## HfGe3O8 (Immm): adjusting the strain along [010] under uniaxial stress to obtain a set transverse strain

This search looked for the strain along [010] under uniaxial stress that gave HfGe3O8 (Immm) a transverse strain of 0.114 %, within 0.020 %. The transverse strain was calculated with PBE, using CP2K. Runs were possible only at the settings -1.5, -0.75, +0.75 and +1.5 %, so the calculations were limited to these values.

The search began at +0.75 %, with a result of -0.116 %. At this point the value was too low. From physics, a crystal that is stretched in one direction usually shrinks across it. Following this, -0.75 % was run next and gave 0.124 %. This met the target of 0.114 % within the tolerance, so the search was complete. From an interpolation between the runs, exactly 0.114 % would be reached at about -0.688 %.